At which share of Hg replaced by Zn does the volume per atom of Hg3SeS2 (Cm) reach 23.29 Å³, within 0.30 Å³? We answer this with PBEsol calculations in the unnamed code. Runs can be carried out at 0, 33.3, 50, 83.3 and 100 % but not in between or beyond these settings.

The first run, at 83.3 %, gives 21.15 Å³.

The value is below the target. One run alone cannot tell us the direction, so we try 33.3 % next and obtain 24.16 Å³.

A straight line through the last two runs reaches the target at about 48 %. The nearest available setting is 50 %, which gives 23.12 Å³.

The result falls within the tolerance, which completes the search in three runs.

Here are all of the runs from this part, in the order in which they were made.

```
share replaced (%),volume per atom (Å³)
83.3,21.15
33.3,24.16
50,23.12
```